The question was which biaxial strain in the (001) plane gave Al6Ni2PtRh3 (P4mm) a mean nearest-neighbour distance of 2.5583 Å, within 0.0005 Å. It was answered with calculations using PET-OMat-S in UPET 0.3.1. The workflow allowed runs at -2.25, -1.5, -0.75 and 0 % and at no other settings.

Starting at 0 %, the calculated value was 2.5621 Å.
At this point the result was too high. It is known that stretching a crystal usually moves its atoms apart. The search therefore moved to -1.5 %, which gave 2.5551 Å.
The last two runs, joined by a straight line, pointed to about -0.81 %. At -0.75 %, the closest available setting, the result was 2.5585 Å.
This value was accepted as within the tolerance, which ended the search.